For Sb2SeSI2 (Pmn2_1), the strain along [010] under uniaxial stress yielding a volume per atom of 30.59 Å³ to within 0.04 Å³ is sought. MACE-MPA-0+D3(BJ) calculations with MACE are used for this purpose. Only the settings -2.4, -1.2, 0, +1.2 and +2.4 % were accessible to the calculations.

The first run, at +2.4 %, gives 31.37 Å³.

+1.2 % was tried next, because the value so far was too high and stretching a crystal usually gives it more volume. It gave 31.14 Å³.

From a straight line through the two most recent results, the target is expected at about -1.7 %. At -1.2 %, the nearest available setting, 30.73 Å³ is obtained.

Linear estimation based on the last two runs gives a setting of about -2.0 %. The run at -2.4 %, the closest available, results in 30.56 Å³.

The tolerance is therefore satisfied, and the search was completed after four runs.